The question was which of 13 crystals of two elements came to a minimum direct gap of 3.6 eV, within 0.2 eV. Candidates were calculated one after the other with PBEsol in Quantum ESPRESSO. The table below records the formation energy of the candidates, taken from earlier calculations.

| candidate | structure | formation energy (eV/atom) |
|---|---|---|
| Li2S | Pn-3m | -0.9963 |
| Co2O3 | Ia-3 | -1.0569 |
| MgF2 | fluorite | -3.4511 |
| GaN | wurtzite | -0.6103 |
| NaN3 | P4/mmm | -0.0931 |
| Ta2Se5 | Pmmn | -0.3715 |
| Si3Ge5 | Pm | 0.0201 |
| RbCl | rock salt | -1.9940 |
| AlAs | wurtzite | -0.4327 |
| LiBr | CsCl type | -1.4208 |
| TaN | I4_1md | -1.3335 |
| MgSe | zinc blende | -1.2102 |
| K2S | antifluorite | -1.0855 |

Earlier results for crystals of two elements showed that those with a higher formation energy mostly had a smaller minimum direct gap. This guided the choice of candidates.

Run 1 was on GaN. The minimum direct gap came to 1.9 eV.

To bring the value up toward the target, a lower formation energy was tried: LiBr, at -1.4208 eV/atom, which gave 3.7 eV.

The value fell within the tolerance, so the search ended with this crystal.